## Selecting a crystal by formation energy from a set of crystals of space group C222

The task is to pick from 12 crystals of space group C222 the one whose formation energy comes within 0.100 eV/atom of −0.489 eV/atom. Calculations with r2SCAN in VASP are run for one candidate at a time. The table below lists, for each candidate, the mean nearest-neighbour distance obtained in earlier calculations.

```
candidate   mean nearest-neighbour distance (Å)
In6SbAsP4                                 2.597
HfSi2O6                                   1.649
Al8Cu3Ru                                  2.514
Ti2TaSi6                                  2.557
Ti2TaVSi8                                 2.503
Ta2WSi6                                   2.547
ZrHfGe2Se8                                2.553
HfNb3O8                                   2.020
HfSn3O8                                   2.052
ZrHfNb2O8                                 2.044
Hf3TiO8                                   2.004
Al2B4PN5                                  1.709
```

To guide the choice, we use what earlier results for crystals of space group C222 show, namely that a larger mean nearest-neighbour distance usually comes with a higher formation energy.

The search opens with Hf3TiO8, whose formation energy is −3.752 eV/atom. We are below the target and therefore move to a larger mean nearest-neighbour distance. For In6SbAsP4, at 2.597 Å, we find −0.326 eV/atom. A straight line through the last two results puts the target at a mean nearest-neighbour distance of about 2.569 Å. Of the candidates left, Ti2TaSi6 comes nearest with 2.557 Å, and it gives −0.503 eV/atom. This crystal is therefore the one we were looking for.